Finding a crystal with a given minimum direct gap among crystals of two elements

The question is which of 8 crystals of two elements has a minimum direct gap of 2.24 eV within 0.20 eV. To answer it, we calculate the minimum direct gap with r2SCANh in the unnamed plane-wave code, taking the candidates one by one. The geometries entering these calculations come from a prior relaxation with PBE. The table below lists the mean atomic mass of every candidate, which is known in advance.

| candidate | structure | mean atomic mass (u) |
|---|---|---|
| CdSe | wurtzite | 95.69 |
| SiC | wurtzite | 20.05 |
| HfO2 | fluorite | 70.16 |
| SiGe | zinc blende | 50.36 |
| CdTe | wurtzite | 120.00 |
| CdS | wurtzite | 72.23 |
| HfO2 | Pca2_1 | 70.16 |
| HfO2 | P2_1/c | 70.16 |

Within crystals of two elements, earlier results show that a smaller minimum direct gap is mostly found together with a higher mean atomic mass, and we let this guide the choice.

The first candidate is CdTe, and the calculation gives a minimum direct gap of 1.62 eV. As the last result is too low, we pick CdSe, whose mean atomic mass of 95.69 u is lower, and find 1.57 eV. The result for CdSe moved away from the target, against the rule of thumb, so the mean atomic mass is evidently not all that counts. We nevertheless continue the search. Since the value is too low, the search turns to a lower mean atomic mass, choosing CdS (72.23 u). It gives 2.16 eV. With this result inside the tolerance, we have found the crystal we were looking for.